Screening crystals of space group Aea2 by band gap

We calculate the band gap of 8 crystals of space group Aea2 one by one with r2SCAN+D3(BJ) in VASP until one reaches 1.468 eV within 0.070 eV.

The table below collects the mean nearest-neighbour distance of every candidate from earlier calculations.

```json
[
  {"candidate": "SO2", "mean nearest-neighbour distance (Å)": 1.438},
  {"candidate": "TeI", "mean nearest-neighbour distance (Å)": 2.877},
  {"candidate": "SeO2", "mean nearest-neighbour distance (Å)": 1.633},
  {"candidate": "SCl", "mean nearest-neighbour distance (Å)": 2.007},
  {"candidate": "TeO2", "mean nearest-neighbour distance (Å)": 1.907},
  {"candidate": "SI", "mean nearest-neighbour distance (Å)": 2.221},
  {"candidate": "SBr", "mean nearest-neighbour distance (Å)": 2.100},
  {"candidate": "SeI", "mean nearest-neighbour distance (Å)": 2.442}
]
```

The choice follows a trend from earlier results for crystals of space group Aea2: where the mean nearest-neighbour distance is larger, the band gap is mostly smaller. We begin with SCl, which gives 2.822 eV. Since the result is too high, the next candidate has a larger mean nearest-neighbour distance. We choose SeI (2.442 Å) and obtain 1.226 eV. Drawing a straight line through the two latest results, we expect the target at a mean nearest-neighbour distance of about 2.376 Å. We take SI, at 2.221 Å the closest left, and obtain 1.436 eV. With this value within the tolerance, the search has found its crystal after three runs.